Selection of crystals of space group R3m by minimum direct gap

Among 8 crystals of space group R3m, one is sought whose minimum direct gap lies within 0.1 eV of 6.1 eV. Candidates are calculated one after the other, using mTASK in VASP. The crystal structures had been relaxed with r2SCAN before these calculations. The mean atomic mass of each candidate is already known and listed below.

```
candidate   mean atomic mass (u)
VGa3O7                     33.83
Al4InP4N                   36.07
Al3B2As2P3                 34.53
MgZnS2                     38.45
Al2In3P5                   55.33
Al2In3Sb5                 100.72
AlN                        20.49
Ga7As6P                    69.18
```

Within crystals of space group R3m, the minimum direct gap is mostly smaller where the mean atomic mass is higher. Earlier results show this trend. It guides which candidate comes next.

The first run is for Al2In3Sb5. Its minimum direct gap is 1.0 eV. The value falls short. Moving to a lower mean atomic mass, the next candidate is VGa3O7 (33.83 u). It gives 4.3 eV. The result is below the target. The next candidate should have a lower mean atomic mass. AlN, at 20.49 u, gives 6.1 eV. That is close enough to 6.1 eV. This crystal is the one looked for.